Finding the biaxial strain in the (001) plane that gives TiCu (P4/nmm) a chosen volume per atom

The aim here is a volume per atom of 14.02 Å³ for TiCu (P4/nmm), to within 0.01 Å³, by adjusting the biaxial strain in the (001) plane. Each trial is a calculation with PBEsol in VASP 6.6.1. The calculations can only be carried out at a fixed set of settings, namely 0, +0.75, +1.5 and +2.25 %.

At 0 %, the starting point, the result is 13.83 Å³. With the current result too low, physics offers a clear hint: stretching a crystal usually gives it more volume. Following that hint, the search moves to +1.5 %, which gives 14.02 Å³. The target of 14.02 Å³ has now been reached closely enough, and the search finishes after two runs.